## A target maximum zone-centre phonon frequency without LO shift among crystals of space group C2/m

Our target is a maximum zone-centre phonon frequency without LO shift of 588.1 cm⁻¹, within 20.0 cm⁻¹, among 13 crystals of space group C2/m. The maximum zone-centre phonon frequency without LO shift is calculated one crystal at a time with PET-OMat-S in UPET 0.3.1.

For reference, these are the volumes per atom of the candidates from earlier calculations.

| candidate | volume per atom (Å³) |
|---|---|
| Zr5C2N3 | 12.509 |
| Li3TiAl2O6 | 8.778 |
| Al3Co2Cu | 12.731 |
| Zr8C3N5 | 12.489 |
| Fe2Co4Ni | 11.102 |
| Co2IrRu | 12.631 |
| Sr3Ir2S7 | 22.121 |
| HfNbAl6 | 16.631 |
| Sc2Al2InN5 | 10.618 |
| TaNb4C5 | 11.392 |
| Ni4Pt3 | 13.084 |
| Li2AlGaO4 | 8.718 |
| SiGe4PbN8 | 10.867 |

Earlier results for crystals of space group C2/m show that those with a larger volume per atom mostly have a lower maximum zone-centre phonon frequency without LO shift. We use this to guide the choice.

The first candidate, Al3Co2Cu, comes out at 363.0 cm⁻¹.

The value is too low. Going to a smaller volume per atom, the next candidate is Li2AlGaO4 at 8.718 Å³, giving 623.2 cm⁻¹.

The last two results, joined by a straight line, suggest a volume per atom of about 9.259 Å³. Nearest among the rest is Li3TiAl2O6 with 8.778 Å³, and it comes out at 638.7 cm⁻¹.

For Li3TiAl2O6, the value went the wrong way despite the rule of thumb. Clearly the volume per atom does not decide everything, and the search continues. Since the result is above the target, we pick Sc2Al2InN5, with a larger volume per atom of 10.618 Å³. Result: 653.7 cm⁻¹.

Sc2Al2InN5 does not follow the rule of thumb, as its result lies further from the target. So the volume per atom alone does not settle it, and we continue. Since the result is above the target, we pick TaNb4C5, with a larger volume per atom of 11.392 Å³. Result: 625.9 cm⁻¹.

Above the target, so we choose Zr8C3N5, whose volume per atom of 12.489 Å³ is larger, and obtain 597.7 cm⁻¹.

That is within the tolerance, so the search is over.